Crystals that contain phosphorus screened by Young's modulus

Calculations with PET-MAD-S 1.6+D3(BJ) in UPET are used to find which of 10 crystals that contain phosphorus has a Young's modulus of 60.43 GPa. Candidates are taken one by one, and a deviation of up to 3.00 GPa is accepted. Earlier calculations give the mean nearest-neighbour distance for each candidate, as listed below.

```
candidate            mean nearest-neighbour distance (Å)
ZrPI (P3m1)                                         2.70
Al3GaP2N2 (Cmc2_1)                                  2.03
HfPI (P3m1)                                         2.68
GaP (zinc blende)                                   2.35
Ga4AsP3 (Pm)                                        2.36
In7P6N (Imm2)                                       2.43
Ga5SbAs2P2 (R3m)                                    2.41
Al5InAs2P4 (Cm)                                     2.39
AlGaIn6Sb6P2 (Imm2)                                 2.60
GaIn5P6 (P-4m2)                                     2.50
```

Earlier results for crystals that contain phosphorus show that those with a larger mean nearest-neighbour distance mostly have a lower Young's modulus. This guides the choice of the next candidate. The first calculation, for Al3GaP2N2, gives 185.74 GPa. That is too high, so the next candidate has a larger mean nearest-neighbour distance: AlGaIn6Sb6P2, with 2.60 Å. It gives 59.77 GPa. This crystal meets the target, which ends the search after two runs.